Among 8 crystals that contain caesium, which one has a Debye temperature of 114.18 K, within 4.00 K? PET-MAD-S 1.6 calculations in UPET are run for one candidate at a time. The table below gives the volume per atom of every candidate. These values come from earlier calculations.

| candidate | structure | volume per atom (Å³) |
|---|---|---|
| CsSnI2Br | Pmmm | 43.809 |
| Cs2NaYCl6 | Fm-3m | 31.010 |
| CsNaGeH6 | F-43m | 16.150 |
| Cs2NaLaCl6 | Fm-3m | 33.109 |
| Cs2CdPbI6 | Fm-3m | 46.381 |
| Cs3RbI4 | Im-3m | 47.475 |
| CsPbIF2 | Pmmm | 31.306 |
| Cs2NaScCl6 | Fm-3m | 28.888 |

For crystals that contain caesium, earlier results indicate that the Debye temperature is mostly lower where the volume per atom is larger. The search uses this to decide which candidate to try.

1. The first candidate is Cs2NaScCl6. Its Debye temperature is 235.61 K.
2. The result is above the target. Cs2CdPbI6 has a larger volume per atom (46.381 Å³) and is tried next. It gives 116.35 K.

This crystal meets the target. Done.